We search 11 crystals of space group C2 for a band gap of 1.0 eV, allowing 0.1 eV either way. One candidate at a time, the band gap is calculated with r2SCAN+rVV10 in VASP. The atomic positions and cell shapes were relaxed in advance, using r2SCAN+D3(BJ).

The table below lists the mean atomic mass of each candidate, which is already known.

| candidate | mean atomic mass (u) |
|---|---|
| Hf3Te2Se2S2 | 112.5 |
| AuSbP2Se6 | 85.5 |
| B2AsN | 27.6 |
| Zr2HfTe2Se2S2 | 93.1 |
| ZrHf2Te2Se2S2 | 102.8 |
| Zr3Te2Se2S2 | 83.4 |
| NaSbP2Se6 | 68.1 |
| AgSbP2Se6 | 76.5 |
| TeSe2 | 95.2 |
| CuSbP2Se6 | 72.1 |
| Te2Se | 111.4 |

Earlier results for crystals of space group C2 show that those with a higher mean atomic mass mostly have a smaller band gap. We use this to guide the choice among the candidates.

Our first calculation is for Zr2HfTe2Se2S2, with a result of 0.4 eV.

The result is below the target. We therefore move to a lower mean atomic mass and try CuSbP2Se6 (72.1 u), which gives 1.1 eV.

This is the crystal we were looking for.